Calculations with PBE in GPAW 26.7.0 were made, one candidate at a time, to find which of 8 crystals of space group I-42d had an effective hole mass of 0.289 mₑ within 0.060 mₑ. The crystal structures had been relaxed with PBEsol beforehand.

Values of the minimum direct gap from earlier calculations are given below for all candidates.

```
candidate  minimum direct gap (eV)
SiO2                           6.7
MgGeP2                         1.4
ScInN2                         2.4
ZnSiP2                         1.3
RbInS2                         2.0
ZnGeP2                         1.4
CdGeP2                         0.9
ZnSiAs2                        1.2
```

Earlier results for crystals of space group I-42d showed that those with a larger minimum direct gap mostly had a larger effective hole mass. This guided the choice of candidates.

The calculation for RbInS2, taken first, gave 0.804 mₑ. This was too high, so a crystal with a smaller minimum direct gap came next: ZnSiAs2, whose minimum direct gap was 1.2 eV. It gave 0.153 mₑ. The result was too low. Next came MgGeP2, with a larger minimum direct gap of 1.4 eV, which gave 0.279 mₑ. This was the crystal that was sought, and the search stopped after three runs.